# Finding the biaxial strain in the (001) plane that gives TiWTe8 (P422) a chosen mean nearest-neighbour distance

For TiWTe8 (P422), we search for the biaxial strain in the (001) plane at which the mean nearest-neighbour distance equals 2.824 Å within 0.001 Å. All runs use PBEsol in VASP. The set of possible settings consists of -2.4, -1.2, 0, +1.2 and +2.4 % and nothing in between.

The first run, at 0 %, gives 2.816 Å. The current result is too low. We use the fact that stretching a crystal usually moves its atoms apart and choose +1.2 % as the next setting. This run gives 2.820 Å. A linear estimate puts the target at about +2.4 %. The closest available setting is +2.4 %, which yields 2.824 Å. That is close enough to the target 2.824 Å, and the search ends. It takes three runs in total.